Target: density of ZrIr3 (Cu3Au type) equal to 17.93 g/cm³ ± 0.04 g/cm³, varying the biaxial strain in the (001) plane. Method: PBEsol, run in VASP 6.6.1. Runs can be performed at -1.5, 0, +1.5 and +3 %, and at no other setting.

The search begins at 0 %, where the value obtained is 18.20 g/cm³.

The current result is too high, and stretching a crystal usually lowers its density. The search therefore moves to +1.5 %. Result: 17.93 g/cm³.

The result lies within the tolerance, so the search ends here.